The task is to find, among 13 crystals of the CsCl type, a crystal with a bulk modulus of 70 GPa, within 7 GPa. Candidates are calculated one at a time with SevenNet-l3i5 in SevenNet 0.13.0.

Previously calculated values of mean nearest-neighbour distance are as follows.

```
candidate  mean nearest-neighbour distance (Å)
FeCo                                    2.4616
LiPd                                    2.6000
AlRu                                    2.6026
AlCo                                    2.4721
YCu                                     3.0122
SrTl                                    3.5627
SrCd                                    3.5328
MgAu                                    2.8652
NiB                                     2.1492
LuAu                                    3.0600
YIn                                     3.2667
ScCd                                    3.0721
MnSi                                    2.4403
```

Earlier results for crystals of the CsCl type show that a larger mean nearest-neighbour distance mostly comes with a lower bulk modulus. This trend guides the choice of candidates.

First, SrTl is calculated. Its bulk modulus is 26 GPa. The result is too low. The next candidate, YIn, has a smaller mean nearest-neighbour distance (3.2667 Å) and gives 58 GPa. Linear estimation from the last two results places the target near a mean nearest-neighbour distance of 3.1557 Å. The closest remaining candidate is ScCd, at 3.0721 Å, which gives 61 GPa. A linear estimate based on the last two results points to a mean nearest-neighbour distance of about 2.4883 Å, and AlCo, the nearest remaining candidate at 2.4721 Å, yields 183 GPa. The linear estimate from the last two results is a mean nearest-neighbour distance of about 3.0278 Å. YCu, with 3.0122 Å, is the nearest remaining candidate. Its result is 69 GPa. This matches the target within the tolerance, so this crystal is the one sought.